At what biaxial strain in the (001) plane does Sr2ZnS3 (Pnma) reach a strain normal to the plane of -1.66 %, within 0.20 %? I addressed this with a series of PET-OMAD-S calculations in UPET. Calculations can be carried out only at the following settings: -2.4, -1.2, +1.2 and +2.4 %.

I started the search at -2.4 %, which gave 1.95 %. It is known that a crystal that is stretched in a plane usually gets thinner across it. As my value so far was too high, I moved to -1.2 %, where the calculation gave 0.92 %.

The last step moved in the right direction but not far enough, so I went on to +1.2 %, which gave -0.84 %. From a linear estimate through the last two points, the target should lie at roughly +2.3 %. I chose +2.4 % as the nearest available setting, which gave -1.63 %. The result agrees with the target within the tolerance, and the search was complete after four runs.